This search looks for the biaxial strain in the (10-10) plane that brings the density of ScInO3 (R3c) to 5.744 g/cm³. A deviation of up to 0.006 g/cm³ is accepted. All runs use PBEsol in the unnamed plane-wave code. The set of possible settings was limited to -1, -0.5, 0, +0.5 and +1 %.

The first run, at 0 %, gives 5.682 g/cm³. The value obtained so far is too low. Since stretching a crystal usually lowers its density, the search moves to -1 %. This run gives 5.743 g/cm³. The result falls within the tolerance. In total, the search took two runs.